Using r2SCAN in VASP, we calculate the band gap of 11 crystals of space group P1 that contain nitrogen one at a time until one comes to 2.19 eV, within 0.20 eV. Earlier calculations give the following values of formation energy for the candidates.

```json
[
  {"candidate": "Al5Ga3N8", "formation energy (eV/atom)": -1.310},
  {"candidate": "MgZnIn2Si2N6", "formation energy (eV/atom)": -0.821},
  {"candidate": "Zr2Zn4SiGeN8", "formation energy (eV/atom)": -0.869},
  {"candidate": "ZrZn4SiGeSnN8", "formation energy (eV/atom)": -0.631},
  {"candidate": "In4As2PN", "formation energy (eV/atom)": -0.202},
  {"candidate": "ZrTiSi2N4O2", "formation energy (eV/atom)": -1.965},
  {"candidate": "Si3GeN4O2", "formation energy (eV/atom)": -1.578},
  {"candidate": "Mg5ZnAl4N8", "formation energy (eV/atom)": -1.101},
  {"candidate": "MgZnSiGeN4", "formation energy (eV/atom)": -0.892},
  {"candidate": "AlIn5SbAs3PN", "formation energy (eV/atom)": -0.284},
  {"candidate": "Ta6NbSbN8O8", "formation energy (eV/atom)": -1.919}
]
```

Earlier results for crystals of space group P1 that contain nitrogen show that those with a higher formation energy mostly have a smaller band gap. This guides the choice of the next candidate.

For the first candidate, Si3GeN4O2, the calculation gives 4.86 eV. The result lies above the target. We therefore move to ZrZn4SiGeSnN8, with a higher formation energy of -0.631 eV/atom, and obtain 2.17 eV. For ZrZn4SiGeSnN8 we obtain 2.17 eV, close enough to 2.19 eV, and the search ends after two runs.